Which of the films that contain lead has the ionisation energy we want

Among 13 films that contain lead, which one has an ionisation energy of 4.893 eV, within 0.070 eV? We calculate the ionisation energy one candidate at a time with LAK in VASP. The starting point is a set of structures relaxed with PBE, a different method from the one behind these results. Earlier calculations provide the band gap for all of the candidates, collected in this table:

```
candidate         crystal structure                     film  band gap (eV)
PbSe(110)                 rock salt                   13.1 Å            1.4
Pb2SeS(11-20)                  R-3m                    4.3 Å            2.0
Ca3Pb2Br10(001)                   –  11 Å, Pb at the surface            3.4
Pb2TeSe(11-20)                 R-3m                    9.0 Å            1.4
Na6HgPb2O6(110)                   –   7 Å, Pb at the surface            1.4
CaPbO2(100)                    Pmma                    9.8 Å            1.7
Pb6SeS5(10-10)                P-3m1                    3.7 Å            1.2
CdPbTeSe(11-20)                 R3m                    8.7 Å            2.1
MgPbO2(100)                  P4/nmm                    9.6 Å            1.5
SnPb2Se2S(11-20)               P3m1                    8.6 Å            1.3
Pb3TeSe2(100)                  Immm                    8.9 Å            1.1
SnPbTeSe(11-20)                 R3m                    8.9 Å            1.1
TiSnPb2O6(100)                 I4/m                    8.5 Å            2.2
```

Among earlier results for films that contain lead, those with a larger band gap mostly have a higher ionisation energy, so that is what guides the choice here.

Our first pick is TiSnPb2O6(100). It comes out at 6.148 eV.

The result is too high, so a crystal with a smaller band gap comes next: Pb3TeSe2(100), with a band gap of 1.1 eV. It gives 4.669 eV.

Following a straight line through the last two results lands at a band gap near 1.3 eV. SnPb2Se2S(11-20), at 1.3 eV, is the nearest remaining match, and it gives 4.585 eV.

For SnPb2Se2S(11-20) the rule of thumb fails, and the result drifts away from the target. So the band gap isn't everything, and we carry on. We're below the target, so we pick MgPbO2(100), whose band gap of 1.5 eV is larger. That gives 5.149 eV.

We're above the target, so we pick PbSe(110), whose band gap of 1.4 eV is smaller. That gives 4.902 eV.

So the search stops here, since this crystal is the one we were after, found after five runs.